Finding the strain along [0001] under uniaxial stress that gives Sc2Ge2Te5 (P-3m1) a chosen volume per atom

The aim here is to find the strain along [0001] under uniaxial stress that gives Sc2Ge2Te5 (P-3m1) a volume per atom of 28.014 Å³, within 0.030 Å³. All runs use rev-vdW-DF2, in VASP 6.6.1. The available runs are limited to -3.6, -2.4, -1.2 and 0 %.

A first run is made at -2.4 %. The result is 28.159 Å³. The result so far is too high. Since stretching a crystal usually gives it more volume, the next setting is -3.6 %. It gives 27.998 Å³. This is within the tolerance. The search ends here. By interpolation between the runs, 28.014 Å³ itself would lie at about -3.48 %.